At which pressure does the linear thermal expansion coefficient at 300 K of Y (hcp) come to 6.67 ×10⁻⁶/K? The answer is found by calculations with PET-OMAD-S in UPET. A deviation of up to 0.04 ×10⁻⁶/K is accepted. Calculations are restricted to the settings 0, 1, 2 and 4 GPa.

The first run is at 0 GPa. It gives 6.59 ×10⁻⁶/K. The first run used the setting at one end of the range, and its value is too low. Only settings on one side of it remain. The next run uses 1 GPa. It gives 6.69 ×10⁻⁶/K. This meets the tolerance. The workflow ends the search. The exact target of 6.67 ×10⁻⁶/K corresponds to about 0.80 GPa, interpolated from the runs.